The task is to find the biaxial strain in the (001) plane at which Ti4H5 (P-42m) has a strain normal to the plane of -3.01 %, to within 0.50 %. The answer is sought through CHGNet 0.3.0 calculations in the chgnet package. The available runs are limited to the settings -3, -1.5, +1.5 and +3 %.

Starting at +3 %, one obtains -5.81 %. The search has so far produced a value that is too low. Because a crystal that is stretched in a plane usually gets thinner across it, it proceeds to -1.5 %, where the result is 2.33 %. Linear estimation from the last two runs suggests +1.5 %. Taking the nearest available setting, +1.5 %, one obtains -2.97 %. That result lies within the tolerance, and the search is complete.